Which of 10 crystals of space group Pnma attains a volume per atom of 27.19 Å³, within a tolerance of 0.50 Å³? Candidates are calculated in turn, at the PBE level in VASP. For each candidate, the mean atomic mass is available beforehand, as shown below.

| candidate | mean atomic mass (u) |
|---|---|
| TiPtSi | 90.3 |
| YCoGe | 73.5 |
| ZrCrP | 58.1 |
| MgRuO3 | 34.7 |
| PrTb2Ni3 | 105.8 |
| VAsP | 52.3 |
| NdIn3Co | 109.5 |
| TbFeCu4Sn | 84.0 |
| RbMnSn4 | 102.5 |
| BaNiBi | 135.0 |

Among crystals of space group Pnma, a higher mean atomic mass has generally gone together with a larger volume per atom in earlier results. The search makes use of this. The calculation for TbFeCu4Sn, the first candidate, yields 15.84 Å³. This is too low, so a crystal with a higher mean atomic mass is taken next: BaNiBi, whose mean atomic mass is 135.0 u. It gives 26.86 Å³. This crystal therefore meets the requirement, and the search is complete.